### Adjusting share of Al replaced by Sc to set the mean nearest-neighbour distance of AlN (wurtzite)

The question is at which share of Al replaced by Sc the mean nearest-neighbour distance of AlN (wurtzite) equals 2.1281 Å, to within 0.0100 Å. It is answered by PBEsol calculations carried out in VASP 6.6.1. Runs are available only at the following settings: 0, 25, 50, 75 and 100 %.

At 25 %, the calculated value is 1.9118 Å.

Result too low. To establish the direction, the next run is at 50 %: 1.9731 Å.

The change was in the right direction but too small. Continuing to 100 % gives 2.1344 Å.

The result agrees with the target of 2.1281 Å within the tolerance. The search is complete after three runs.

An interpolated estimate for reaching exactly 2.1281 Å is 98.0 %.